## Which of the crystals that contain tin meets the longitudinal speed of sound target

This search goes through 12 crystals that contain tin, one at a time, until one shows a longitudinal speed of sound of 6.33 km/s within 0.20 km/s. Method: LDA in VASP 6.6.1.

Mean nearest-neighbour distance of each candidate, from earlier calculations:

```
candidate,structure,mean nearest-neighbour distance (Å)
SrTi2SnO6,Fm-3m,2.093
GeSn,wurtzite,2.618
Cs2Sn2Br3Cl3,Cm,2.965
Sn4SeS7,R3m,2.568
Cs2SnPbI6,Pmc2_1,3.229
Si3Sn,R-3m,2.421
SiSn,NiAs type,2.801
BaSrTiSnO6,Pmmm,2.129
SnPb3S4,Pm-3m,2.908
MgSn2Br6,P-31m,2.715
MgZnSn2O6,R3,2.020
Ba2ZrSnO6,Fm-3m,2.230
```

For crystals that contain tin, earlier calculations found a lower longitudinal speed of sound mostly where the mean nearest-neighbour distance is larger. The next candidate is picked on that basis.

First candidate: SnPb3S4, with a longitudinal speed of sound of 3.89 km/s.

Since the value is too low, Ba2ZrSnO6 is tried next for its smaller mean nearest-neighbour distance of 2.230 Å. It gives 6.70 km/s.

Following a straight line through the last two results, a mean nearest-neighbour distance of about 2.319 Å should fit. Si3Sn, with 2.421 Å, is the nearest remaining and gives 6.13 km/s.

That matches the target of 6.33 km/s within the tolerance. Search done after three runs.